The target was a formation energy of -0.4655 eV/atom, within 0.0200 eV/atom, among 10 crystals that contain niobium. Calculations used PET-OMat-S in UPET, one candidate at a time.

For reference, the candidates' mean nearest-neighbour distances from earlier calculations were as follows.

| candidate | mean nearest-neighbour distance (Å) |
|---|---|
| TiNbAl12W2 (I4/mmm) | 2.70 |
| NbCo2Ru (Pmm2) | 2.62 |
| Nb4Zn2Al6AgSi3 (Pmm2) | 2.66 |
| NbS (WC type) | 2.54 |
| Ti6TaNbSi8 (Fmmm) | 2.60 |
| NbMnSi2 (Pmn2_1) | 2.44 |
| Nb5TeSeS2 (Cm) | 2.59 |
| HfNb4C3 (P6_3/mmc) | 2.33 |
| TaNb4C2N3 (P-6m2) | 2.25 |
| Ta2NbC3 (P-3m1) | 2.23 |

Earlier data on crystals that contain niobium linked a larger mean nearest-neighbour distance with a higher formation energy in most cases. This relation, limited to crystals that contain niobium, directed the search.

For TaNb4C2N3, the first candidate, the result was -0.7952 eV/atom.

Below target, so the search moved to a larger mean nearest-neighbour distance: NbMnSi2 (2.44 Å) gave -0.4134 eV/atom.

Above target, so the search moved to a smaller mean nearest-neighbour distance: HfNb4C3 (2.33 Å) gave -0.4546 eV/atom.

The match was found here, after three runs.